For C (R-3m), we look for the biaxial strain in the (0001) plane at which the in-plane stress comes to -29.91 GPa, allowing a deviation of 4.00 GPa. Each run uses GFN1-xTB in tblite. Calculations are available only at the following settings: -2.4, -1.2, +1.2 and +2.4 %.

At -2.4 %, the first result is -40.64 GPa. Recall that more stretching needs more tensile stress. The value so far being too low, the next run takes +1.2 %, and the result is 16.79 GPa. From a linear estimate based on the last two results, the target lies near -1.7 %. At -1.2 %, the closest setting, the result is -19.11 GPa. Between the neighbouring settings -2.4 % and -1.2 % lies the target, -29.91 GPa, but neither result is within the tolerance. The search therefore ends without a match. The closest is -2.4 %, giving -40.64 GPa. Interpolating in a straight line gives about -1.8 %.